Aim: find the strain along [11-20] under uniaxial stress at which Pb4Te3Se (R-3m) has a volume per atom of 33.713 Å³, within 0.040 Å³, using PBE in Quantum ESPRESSO 7.5. The only available settings are -3, -1.5, 0, +1.5 and +3 %.

The search starts at 0 %, which gives 33.897 Å³. Because stretching a crystal usually gives it more volume, a value that is too high points to -3 % as the next setting. It gives 33.506 Å³. Drawing a straight line through the last two results puts the target near -1.4 %. The closest available setting is -1.5 %, which gives 33.704 Å³. That is close enough to the target of 33.713 Å³, and the search stops after three runs.